At what share of Cl replaced by I does NaCl (rock salt) have a lattice parameter a of 6.2558 Å, within 0.0400 Å? Calculations with PET-OMAD-S in UPET 0.3.1 answer this. Calculations are available only at the following settings: 0, 25, 50, 75 and 100 %.

The search begins at 100 %, with a result of 6.4086 Å.
Too high a value at the very first setting, which lies at one end of the range, leaves settings on one side only. Of these, 75 % is tried next and gives 6.2556 Å.
With that, the result lies within the tolerance, and the search stops after two runs.